Setting biaxial strain in the (0001) plane to reach a given basal-plane lattice thermal conductivity at 300 K in BP (wurtzite)

BP (wurtzite): vary biaxial strain in the (0001) plane until the basal-plane lattice thermal conductivity at 300 K is 398.9 W/(m K) (tolerance 10.0 W/(m K)). Calculated with PBEsol using Quantum ESPRESSO. Runs are available only at -1, 0, +1 and +2 %.

Initial setting 0 %, result 465.1 W/(m K). Above target, direction unknown from one point. Second run at +2 % gives 338.0 W/(m K). Estimate by straight line: +1.0 %. Next run at +1 %: 399.4 W/(m K). The result is close enough to 398.9 W/(m K). Search ends.

For reference, the runs in the order performed:

```
strain (%)  basal-plane lattice thermal conductivity at 300 K (W/(m K))
0                                                                 465.1
2                                                                 338.0
1                                                                 399.4
```